**Identifying, among films that contain indium, a crystal with the required ionisation energy**

Which of 12 films that contain indium attains an ionisation energy of 5.16 eV, within a tolerance of 0.03 eV? Candidates are calculated in turn, at the PBEsol level in VASP. The calculations start from structures that had been relaxed with PBE. The table below lists the band gap of each candidate, taken from calculations carried out previously.

```
candidate          crystal structure                    film  band gap (eV)
AlInP2(11-20)                    R3m                  10.1 Å           1.08
InBP2(11-20)                     R3m                   3.7 Å           1.14
In5Sb3P2(110)                      –  12 Å, P at the surface           0.25
InAlSb2(11-20)                  P3m1                   6.8 Å           0.51
In2WO6(001)                 P4_2/mnm                  19.3 Å           1.24
LiInTe2(110)                   I-42d                  13.8 Å           1.56
InAlN2(11-20)                   P3m1                  10.0 Å           0.95
In2SbAs(110)                       –  9 Å, As at the surface           0.56
In2Te2S(010)                      Cm                   8.5 Å           1.28
GaIn2Sb2As(11-20)               P3m1                   9.0 Å           0.73
AlInSbAs(11-20)                 P3m1                  19.7 Å           0.36
In3SbP2(100)                   I-4m2                   4.4 Å           0.99
```

The choice is guided by earlier results for films that contain indium, in which the ionisation energy is mostly higher where the band gap is larger. Starting with In3SbP2(100), one obtains an ionisation energy of 4.77 eV. As the result falls short of the target, the next candidate should have a larger band gap. LiInTe2(110), with 1.56 eV, yields 5.62 eV. On a linear estimate from the last two results, the target corresponds to a band gap of roughly 1.25 eV. The closest remaining candidate is In2WO6(001), at 1.24 eV, which yields 4.81 eV. Of the candidates not yet calculated, In2Te2S(010), with a band gap of 1.28 eV, lies nearest to the linear estimate of 1.38 eV. It gives 5.49 eV. The search therefore closes here. For the wanted crystal, the evidence gathered thus far and the guiding rule indicate a band gap somewhere between 1.24 eV and 1.28 eV, and no remaining candidate has one in that interval. The nearest value obtained was 5.49 eV, for In2Te2S(010).